The task is to find the thickness of a film with (11-20) faces at which AlInP2 (P3m1) has a mean nearest-neighbour distance of 2.3954 Å, within 0.0006 Å. For this, calculations are made with PBEsol in the unnamed code. The choice of settings is limited, since a run can be set up only at 6, 10, 14 and 18 Å.

The first run is made at 18 Å, and a value of 2.3987 Å is obtained.

A value that is too high was found at the first setting, which lies at the edge of the available range. All remaining candidates are on one side of it. 14 Å is therefore chosen, and the result is 2.3953 Å. The required accuracy has been reached, and the search is finished with two runs.